# Screening crystals of space group P2_1/m by formation energy

We have 9 crystals of space group P2_1/m and want the one whose formation energy is -3.28 eV/atom, give or take 0.10 eV/atom. Using PBEsol in VASP, we compute the formation energy candidate by candidate. From earlier calculations we already know the mean nearest-neighbour distance of each candidate:

```
candidate  mean nearest-neighbour distance (Å)
Ni4Si3Ge                                2.2803
InAg2Sn                                 2.8746
PbBi                                    3.2894
Y2Si2O7                                 1.7310
ZrSiO4                                  1.7402
Ba2BrClF2                               2.8284
BaTiAl2O6                               1.8579
CaTeO3                                  2.0241
CaSb2                                   3.0992
```

Among crystals of space group P2_1/m, a larger mean nearest-neighbour distance mostly goes with a higher formation energy, according to earlier results. That helps us pick the next candidate.

Our first calculation, for CaTeO3, gives -1.99 eV/atom.

The value is too high. Going to a smaller mean nearest-neighbour distance, the next candidate is ZrSiO4 at 1.7402 Å, giving -3.07 eV/atom.

Too high, so we move to a smaller mean nearest-neighbour distance and try Y2Si2O7 (1.7310 Å), which gives -3.33 eV/atom.

At -3.33 eV/atom, Y2Si2O7 reaches the target. The search needed three runs.